I search for the strain along [1-100] under uniaxial stress at which the mean nearest-neighbour distance of WMoTe4 (P-6m2) comes to 2.7660 Å, accepting a deviation of 0.0006 Å. Each run is an rVV10 calculation in VASP. Only the following settings can be computed: -1.6, -0.8, 0, +0.8 and +1.6 %.

My first calculation is at 0 %, and the result is 2.7722 Å. The result is too high. I know that stretching a crystal usually moves its atoms apart, so the next setting is −0.8 %. It gives 2.7661 Å. That is close enough to the target of 2.7660 Å, and I stop.